### A search among crystals with the zinc-blende structure for a prescribed estimated Vickers hardness

Using CP2K 2026.2 at the PBE+D3 level, we calculate the estimated Vickers hardness of 9 crystals with the zinc-blende structure one at a time until a value of 19 GPa, within 1 GPa, is found. Previously computed values of the bulk modulus are collected for all candidates in the following table.

```
candidate  bulk modulus (GPa)
SiC                       218
AlAs                       70
GaP                        78
BAs                       131
GaSb                       48
GaAs                       64
InP                        62
GaN                       177
InN                       125
```

In the case of crystals with the zinc-blende structure, earlier work shows that a higher bulk modulus is largely associated with a higher estimated Vickers hardness, and the search is steered accordingly.

SiC is calculated first and gives 29 GPa. The result is above the target, so BAs, with a lower bulk modulus of 131 GPa, is calculated next and gives 19 GPa. Agreement with 19 GPa is achieved within the tolerance, identifying this crystal as the one sought.